This section searches 13 crystals with the wurtzite structure for a band gap of 2.30 eV ± 0.10 eV. Calculations use PBE in ABINIT 10.8.3, one candidate at a time. Before the property calculations, each structure was relaxed with PBEsol.

The candidates and their known mean atomic mass:

```
candidate  mean atomic mass (u)
HgS                         116
MgSe                         52
GeSn                         96
BP                           21
MgO                          20
HgTe                        164
InAs                         95
CdO                          64
SnC                          65
CdS                          72
ZnS                          49
SiC                          20
MgS                          28
```

Trend used for selection, valid for crystals with the wurtzite structure: a higher mean atomic mass usually goes with a smaller band gap, according to earlier results.

Candidate 1: HgS, result 0.00 eV.

Below target. A candidate with a lower mean atomic mass is taken: ZnS, mean atomic mass = 49 u, giving 2.28 eV.

This crystal fits the search, which ends after two runs.